**Selecting from crystals of space group P3m1 by Fermi velocity**

Among 16 crystals of space group P3m1, we seek one with a Fermi velocity of 3.504 ×10⁵ m/s (within 0.200 ×10⁵ m/s). Candidates are calculated singly, with PBEsol in Quantum ESPRESSO 7.5, until one meets this. Before these calculations, the structures were relaxed with PBE. The mean atomic mass is already known for every candidate and is listed in the table below.

```
candidate  mean atomic mass (u)
ZnInNiSb                  90.16
ZrTaCN                    74.55
WMoN2                     76.95
CrFeCN                    33.46
HgMoSbN                  108.08
RuMoN2                    56.26
In2CuSn                  102.97
Si3Pb                     72.86
CoNiRu                    72.90
Si2GeC                    35.20
RuWN2                     78.23
In2NiSn                  101.76
TaWC2                     97.20
ZrTaN2                    75.05
NbCrC                     52.30
TiWN                      81.90
```

Among crystals of space group P3m1, a higher mean atomic mass has mostly gone together with a higher Fermi velocity in earlier results, and this is used to choose among the candidates. The first candidate is ZrTaN2, whose Fermi velocity comes out as 2.897 ×10⁵ m/s. As the result lies below the target, the next choice is TiWN, with a higher mean atomic mass of 81.90 u. It gives 5.246 ×10⁵ m/s. Assuming a straight line through the last two results gives an estimated mean atomic mass of 76.82 u. Of the candidates still open, WMoN2, with 76.95 u, is closest. It gives 3.529 ×10⁵ m/s. This crystal meets the requirement, and the search is complete.